Which of these 11 crystals of three elements has an effective electron mass of 0.392 mₑ, within 0.070 mₑ? We find out by calculating one candidate after another with PW91 in GPAW. Before these calculations, the structures had been relaxed with PBE.

Here is the minimum direct gap of each candidate, known from earlier calculations:

| candidate | structure | minimum direct gap (eV) |
|---|---|---|
| YAlO3 | cubic perovskite | 3.5 |
| TiSiO4 | C2 | 3.6 |
| RbAgSe | I4/mmm | 1.8 |
| Ge2CO6 | C222 | 3.4 |
| ScGa3O6 | R3 | 3.2 |
| Rb2PtC2 | P-3m1 | 1.1 |
| Si5SnC6 | P3m1 | 2.5 |
| Ga3InO6 | R3 | 2.0 |
| CaCO3 | R-3c | 5.1 |
| HfGeO3 | Amm2 | 3.1 |
| Zn5Hg3S8 | P3m1 | 0.5 |

The choice is guided by earlier results for crystals of three elements, in which a larger minimum direct gap mostly meant a larger effective electron mass.

First candidate: Zn5Hg3S8. Its effective electron mass comes out at 0.090 mₑ. Below target. Next is Rb2PtC2, with a larger minimum direct gap of 1.1 eV. Result: 0.300 mₑ. Linear estimate from the last two results: a minimum direct gap of about 1.4 eV. The closest remaining candidate is RbAgSe (1.8 eV). Result: 0.417 mₑ. That fits, so the search stops with this crystal after three runs.